Among 11 crystals that contain hafnium, a crystal with a Young's modulus of 113.97 GPa, within 10.00 GPa, was sought. Candidates were calculated one after another with PET-OMat-S in UPET.

The formation energy of each candidate was already known from earlier calculations and is listed below.

```
candidate            formation energy (eV/atom)
HfNbSi2 (R-3m)                            -0.40
Hf2Ti3C2N3 (R3m)                          -1.43
Zr2HfTiN4 (Cm)                            -1.78
HfTi2N3 (P-3m1)                           -1.77
Zr3Hf2C5 (R-3m)                           -0.95
HfTi3N2 (Amm2)                            -1.32
Hf3Co4Ni2Si6 (Fmmm)                       -0.75
HfSi3Ge2C2 (P3m1)                          0.16
HfTaC2 (P-4m2)                            -0.27
Hf5SiN8 (R-3m)                            -1.45
HfW2 (cubic Laves)                        -0.15
```

Among crystals that contain hafnium, earlier results had shown that a higher formation energy was mostly accompanied by a lower Young's modulus. I used this to choose the next candidate.

The calculation for Zr3Hf2C5, the first candidate, gave 390.61 GPa.

As the result lay above the target, HfW2 was taken next for its higher formation energy of -0.15 eV/atom, and it gave 212.76 GPa.

The result was too high. A candidate with a higher formation energy was therefore chosen, HfSi3Ge2C2 at 0.16 eV/atom, and it gave 119.71 GPa.

This was the crystal that had been sought, and the search ended there.